The volume per atom of SrSiGePbO6 (Pmmm) is to reach 10.631 Å³ within 0.040 Å³. The biaxial strain in the (001) plane needed is found by calculations with PBE+D3(BJ) in SIESTA 5.4.2. Runs are possible only at -1.5, 0, +1.5 and +3 %.

Run 1 at 0 %: 10.912 Å³.

The result is too high, and stretching a crystal usually gives it more volume. The search therefore continues with -1.5 %, giving 10.656 Å³.

The search is complete after two runs, as this result lies within tolerance.